Exercise: which of 10 crystals of space group Aem2 has a volume per atom of 20.9 Å³, within 0.7 Å³? The volume per atom is calculated with PBEsol in VASP, one candidate at a time. For each candidate, the mean atomic mass is given:

```
candidate	mean atomic mass (u)
CdSnAs2	95
Cu2HgSnTe4	120
LaMgAlO4	36
MgSnSeC	58
La2TeSO2	78
GaInHgTe4	128
GaInHgSe4	100
AlGaInBiSb4	113
GaInHgS4	73
GaCd2AuO4	69
```

Earlier results for crystals of space group Aem2 show mean atomic mass and volume per atom mostly rising together: a higher mean atomic mass, a larger volume per atom. The next candidate is chosen accordingly.

We start with GaInHgS4: 23.4 Å³.

Since the value is too high, MgSnSeC follows, its mean atomic mass being lower at 58 u. It yields 20.8 Å³.

The search ends here: this crystal is the one sought, after two runs.